This section finds the strain along [0001] under uniaxial stress giving Ba2HfTiSe6 (P-3m1) a density of 6.103 g/cm³, within 0.007 g/cm³, using PBEsol calculations in VASP 6.6.1. Runs exist for 0, +1, +2 and +3 % only. Other settings are not covered.

The first run, at 0 %, gives 6.235 g/cm³.

+2 % is chosen next. The value so far is too high, and stretching a crystal usually lowers its density. The run with +2 % gives 6.147 g/cm³.

A linear estimate based on the last two runs gives +3.0 %. The closest available setting is +3 %. It yields 6.101 g/cm³.

This value meets the target within the tolerance, and the search is finished after three runs.